**Matching a wanted electron affinity within films with (001) faces**

Here the goal is an electron affinity of 3.1 eV, to within 0.2 eV, among 14 films with (001) faces. I did the calculations one by one with PBEsol in GPAW.

Earlier calculations give the band gap of each candidate, listed in the table below.

```
candidate       crystal structure                     film  band gap (eV)
Ta2VN5(001)                     –   10 Å, V at the surface            0.9
Ti5S2O8(001)                    –   12 Å, S at the surface            0.9
MgO(001)                rock salt                    4.2 Å            3.4
AlHO2(001)                   Pa-3                    9.5 Å            4.3
Al4SiO8(001)                 C2/m                   14.8 Å            2.6
MgZnO2(001)              I4_1/amd                    8.5 Å            1.4
KAuCl2(001)                     –  12 Å, Au at the surface            0.7
ZrS2(001)                  P2_1/c                    6.2 Å            1.2
Sc2SnS2O3(001)                  –   10 Å, S at the surface            0.6
CaMgO4(001)                P2_1/c                    7.7 Å            3.0
SiGe4(001)                   C2/m          8.5 Å, H-capped            1.3
Al2O3(001)                   C2/m                    5.5 Å            3.0
SnO2(001)                P4_2/mnm                    6.4 Å            0.9
ZrO2(001)                    Pnma                    6.5 Å            3.5
```

For films with (001) faces, earlier results show that those with a larger band gap mostly have a smaller electron affinity, so I used that to guide the choice.

1. For CaMgO4(001), my first candidate, the electron affinity is 1.6 eV.
2. The value is too low, so MgZnO2(001) is tried next for its smaller band gap of 1.4 eV. It gives 3.2 eV.

So this is the crystal I was looking for.